**Target lattice parameter b for WMoO6 (Cmmm): search over pressure**

This search targets a lattice parameter b of 12.47 Å, within 0.02 Å, for WMoO6 (Cmmm), varying the pressure. All runs use r2SCAN in VASP. Runs can be performed at 0, 5, 10 and 15 GPa, and at no other setting.

The first run, at 0 GPa, gives 12.81 Å. It is known that pressure usually shortens the lattice parameters. As the value was too high, the search moved to 10 GPa, and the result was 12.57 Å. The linear estimate from the last two runs is about 14.2 GPa. The run is made at 15 GPa, the nearest available setting, and gives 12.47 Å. This lies within the tolerance of the target value, and the search ends here.